### Which of the films that contain strontium has the wanted ionisation energy

Here I look among 9 films that contain strontium for one with an ionisation energy of 7.9 eV within 0.2 eV, calculating each candidate in turn with PBE+D3(BJ) in CP2K. The geometries come from a prior relaxation with PBEsol. I start from the band gaps found in earlier calculations, listed here for each candidate.

```
candidate,crystal structure,film,band gap (eV)
SrCaF4(101),P4/mmm,6.5 Å,6.54
Sr4H7Br(001),–,"14 Å, Br at the surface",3.27
Sr3As4(010),Fdd2,4.4 Å,1.10
BaSrBiCl(110),P4/mmm,6.6 Å,0.82
Sr4H7Cl(001),–,"14 Å, Cl at the surface",3.25
Sr4H7F(001),–,"14 Å, F at the surface",3.14
Sr2Li2TeC(100),Pmn2_1,8.2 Å,0.30
SrCa2F6(100),I4/mmm,3.9 Å,6.03
SrH2(001),–,"14 Å, H at the surface",3.02
```

Earlier results for films that contain strontium show that those with a larger band gap mostly have a higher ionisation energy. I use this to choose the next candidate. For SrCa2F6(100), my first candidate, I obtain 7.2 eV. The result is below the target. Next I try SrCaF4(101), whose band gap is larger (6.54 eV), and obtain 7.8 eV. That matches the target of 7.9 eV within the tolerance, so I stop here.